# Finding the biaxial strain in the (001) plane that gives MgZn4CdO6 (P2/m) the wanted strain normal to the plane

At which biaxial strain in the (001) plane does the strain normal to the plane of MgZn4CdO6 (P2/m) reach 1.26 %, within 0.10 %? We answered this with calculations using r2SCAN in VASP. Calculations are available only at -1.6, -0.8, +0.8 and +1.6 %, so the answer is limited to these settings.

Starting at +1.6 %, we obtain -1.21 %. The value so far is too low, and since a crystal that is stretched in a plane usually gets thinner across it, the next run moved to -0.8 %, which gave 0.68 %. A straight line through the last two runs reaches the target at about -1.54 %. The nearest available setting is -1.6 %, which gives 1.33 %. That is close enough to the target, 1.26 %, and the search stops here after three runs.